Among 12 crystals of space group P-3m1, we seek one whose minimum direct gap is 1.41 eV within 0.05 eV, calculating candidates one by one with r2SCAN in GPAW 26.7.0. The crystal structures had previously been relaxed with r2SCAN+D3(BJ).

For each candidate, the mean atomic mass is available beforehand, as shown below.

```
candidate,mean atomic mass (u)
SiH,15
HfSnS4,71
MoTeSe,101
ZrSnSe4,88
GeSnSe4,85
Ga2TeSe,87
WSeS,98
ZrSnS4,56
ZrHf3S8,74
In2TeSe,109
Al2TeSe,65
ZrPt3S8,78
```

Earlier results for crystals of space group P-3m1 show that those with a higher mean atomic mass mostly have a smaller minimum direct gap, and this guides the choice of candidate. The calculation for ZrPt3S8, the first candidate, yields 1.08 eV. The next candidate, Al2TeSe, has a lower mean atomic mass, namely 65 u, since the last result was too low. Its value is 1.95 eV. A linear estimate places the target at a mean atomic mass of about 73 u, and the remaining candidate nearest to it is ZrHf3S8, whose mean atomic mass is 74 u. Its result is 1.43 eV. As the value lies within the tolerance of the target, this crystal is the one sought, found after three runs.